The task is to find, among 13 crystals of three elements, one with a minimum direct gap of 1.167 eV, within 0.200 eV. Candidates are calculated one by one with PBEsol in PySCF 2.15.1. The crystal structures were relaxed beforehand with PBE.

For guidance, here is the known mean atomic mass of each candidate:

| candidate | mean atomic mass (u) |
|---|---|
| Pb5Se4S (Immm) | 138.4 |
| PbTiO3 (P4mm) | 60.6 |
| Zn2SeS (R3m) | 60.4 |
| LiTaO3 (R3c) | 47.2 |
| OsAsP (Pmn2_1) | 98.7 |
| Cs2HfCl6 (Fm-3m) | 73.0 |
| BaSnO3 (cubic perovskite) | 60.8 |
| YClO (P4/nmm) | 46.8 |
| KNbO3 (R3m) | 36.0 |
| Sc2InN3 (P-3m1) | 41.1 |
| Pb2SeS (R-3m) | 131.4 |
| AlB3N4 (P-43m) | 14.4 |
| LiAlO2 (P3m1) | 16.5 |

For crystals of three elements, mean atomic mass and minimum direct gap mostly move in opposite directions in earlier results. A higher mean atomic mass thus points to a smaller minimum direct gap. This rule is limited to crystals of three elements.

We start with KNbO3, which gives 3.299 eV. Too high. Next comes Cs2HfCl6, whose mean atomic mass is higher at 73.0 u. Its result is 4.184 eV. Cs2HfCl6 does not follow the rule of thumb. Its result lies further from the target. The mean atomic mass is clearly not the only factor, and the search goes on. Since the result is too high, the next choice is Pb5Se4S, with a higher mean atomic mass of 138.4 u. The calculation gives 0.340 eV. A linear estimate from the last two results points to a mean atomic mass of about 124.3 u. The closest candidate left is Pb2SeS, with 131.4 u. Its result is 0.212 eV. With Pb2SeS, the value went the wrong way. The mean atomic mass alone does not decide the outcome. We go on. Since the result is too low, the next choice is OsAsP, with a lower mean atomic mass of 98.7 u. The calculation gives 1.020 eV. Its result meets the target of 1.167 eV. This crystal is the answer.